This section searches for the strain along [001] under uniaxial stress at which GaNi2Bi (Pmc2_1) has a transverse strain of -0.78 %, within 0.09 %. The runs use PET-MAD-S 1.6 in UPET. At present, the runs are limited to -2.4, -1.2, +1.2 and +2.4 %.

The first run, at -1.2 %, gives 0.49 %.

The value so far is too high. Since a crystal that is stretched in one direction usually shrinks across it, the next run uses +1.2 %, which gives -0.38 %.

Following a straight line through the last two points, the target should be reached near +2.3 %. At +2.4 %, the closest available setting, the result is -0.80 %.

Since this lies within the tolerance of the target, no further runs are needed.